To find the pressure for which the maximum zone-centre phonon frequency without LO shift of ZrH2 (I4/mmm) equals 1341 cm⁻¹ within 5 cm⁻¹, we run a series of PBEsol calculations in Quantum ESPRESSO 7.5. The choice is restricted to the settings 0, 5, 10 and 15 GPa, since runs are possible at these values only.

The first run, at 10 GPa, gives 1376 cm⁻¹. The result lies above the target. To learn which way to go, we add a run at 0 GPa, which gives 1304 cm⁻¹.

From a linear estimate based on the last two runs, the target lies at about 5.1 GPa. Running at 5 GPa, the nearest available setting, yields 1342 cm⁻¹. Since this lies within the tolerance, no further runs are needed.